### Finding the biaxial strain in the (001) plane that gives Sr2HfTiO6 (Amm2) a target density

The question addressed here is what biaxial strain in the (001) plane gives Sr2HfTiO6 (Amm2) a density of 6.112 g/cm³, to within 0.010 g/cm³. Each step is a calculation with MACE-MPA-0, carried out in MACE 0.3.16. The available settings are limited to -0.75, 0, +0.75 and +1.5 %.

Run 1 is at +0.75 % and gives 6.090 g/cm³. It is known that stretching a crystal usually lowers its density. As the value at this point was too low, 0 % was chosen next and returned 6.150 g/cm³. The search closes with no setting found. +0.75 % gives the closest result, 6.090 g/cm³, and is one of the two neighbouring settings 0 % and +0.75 % whose results bracket 6.112 g/cm³. Joining those results with a straight line gives about +0.47 % for the target.